To determine which of 13 crystals that contain hafnium has a minimum direct gap of 2.3 eV (tolerance 0.1 eV), successive PBE calculations were performed in GPAW, one candidate at a time.

Prior calculations have established the formation energy of all the candidates, and we summarise them as follows.

\begin{tabular}{lrr}
\hline
candidate & structure & formation energy (eV/atom) \\
\hline
HfTi3O8 & P3m1 & -3.0405 \\
Sr2ZrHfO6 & P2\_1/c & -3.3168 \\
Ca2HfTeO6 & C2/m & -2.4991 \\
HfMn2SnO6 & R3 & -2.0070 \\
HfTi2SnO8 & Imm2 & -2.7358 \\
HfZn2SnO6 & R3 & -2.0422 \\
HfPb3F10 & Pmmm & -2.7506 \\
HfSnO4 & Pmn2\_1 & -2.5401 \\
BaHfAl2O6 & Imm2 & -2.8703 \\
ZrHfSi2O8 & I-4m2 & -3.0964 \\
Sr2ZrHfO6 & Pmm2 & -3.2774 \\
Sr2HfSnO6 & Fm-3m & -2.7494 \\
Hf2GeSnO8 & Cmm2 & -2.4708 \\
\hline
\end{tabular}

The selection relied on a trend seen in earlier results for crystals that contain hafnium, in which a higher formation energy usually accompanies a smaller minimum direct gap. HfPb3F10 was calculated first, with a minimum direct gap of 3.4 eV. The result lies above the target. The next candidate, Hf2GeSnO8, has a higher formation energy (-2.4708 eV/atom) and gave 2.3 eV. As the value lies within the tolerance, this is the crystal sought, found after two runs.